Searching among films with (11-20) faces for a chosen surface energy

The search here runs through 14 films with (11-20) faces, looking for a surface energy of 1.139 J/m² within 0.040 J/m². Each candidate is calculated in turn with PBE, using the unnamed plane-wave code. The table below lists the mean nearest-neighbour distance of each candidate, taken from earlier calculations.

```json
[
  {"candidate": "AlGaBAs3(11-20)", "crystal structure": "P3m1", "film": "9.6 Å", "mean nearest-neighbour distance (Å)": 2.2624},
  {"candidate": "Zn2Cu5(11-20)", "crystal structure": "R-3m", "film": "3.9 Å", "mean nearest-neighbour distance (Å)": 2.4990},
  {"candidate": "In4SbAs3(11-20)", "crystal structure": "P3m1", "film": "8.9 Å", "mean nearest-neighbour distance (Å)": 2.6751},
  {"candidate": "CdPbSeS(11-20)", "crystal structure": "R3m", "film": "4.2 Å", "mean nearest-neighbour distance (Å)": 2.5565},
  {"candidate": "GaInSbAs(11-20)", "crystal structure": "R3m", "film": "8.8 Å", "mean nearest-neighbour distance (Å)": 2.6038},
  {"candidate": "Ga2SbP(11-20)", "crystal structure": "R3m", "film": "6.2 Å", "mean nearest-neighbour distance (Å)": 2.4509},
  {"candidate": "InN(11-20)", "crystal structure": "wurtzite", "film": "7.2 Å", "mean nearest-neighbour distance (Å)": 2.1212},
  {"candidate": "Ga3InSb4(11-20)", "crystal structure": "R3m", "film": "6.7 Å", "mean nearest-neighbour distance (Å)": 2.7072},
  {"candidate": "Al4SiC2(11-20)", "crystal structure": "R-3m", "film": "3.6 Å", "mean nearest-neighbour distance (Å)": 2.0029},
  {"candidate": "CaTiTeO2(11-20)", "crystal structure": "P3m1", "film": "5.5 Å", "mean nearest-neighbour distance (Å)": 2.1184},
  {"candidate": "GeSn4C3(11-20)", "crystal structure": "P3m1", "film": "7.5 Å", "mean nearest-neighbour distance (Å)": 2.2114},
  {"candidate": "NaSnP(11-20)", "crystal structure": "P6_3mc", "film": "7.9 Å", "mean nearest-neighbour distance (Å)": 2.6655},
  {"candidate": "Ni3CuSn2(11-20)", "crystal structure": "P-6m2", "film": "8.6 Å", "mean nearest-neighbour distance (Å)": 2.5309},
  {"candidate": "HfMoN2(11-20)", "crystal structure": "P-6m2", "film": "3.6 Å", "mean nearest-neighbour distance (Å)": 2.0440}
]
```

A useful pattern holds for films with (11-20) faces in earlier results: a larger mean nearest-neighbour distance mostly comes with a lower surface energy.

The first candidate is NaSnP(11-20), and its surface energy comes out as 0.518 J/m². To bring the value up, a crystal with a smaller mean nearest-neighbour distance is chosen: AlGaBAs3(11-20), at 2.2624 Å. It gives 0.436 J/m². The result for AlGaBAs3(11-20) moved away from the target, against the rule of thumb, so mean nearest-neighbour distance is not all that counts. The search goes on. Since the value is below the target, Al4SiC2(11-20) follows, its mean nearest-neighbour distance of 2.0029 Å being smaller. It returns 1.125 J/m². This crystal fits, and the search ends here.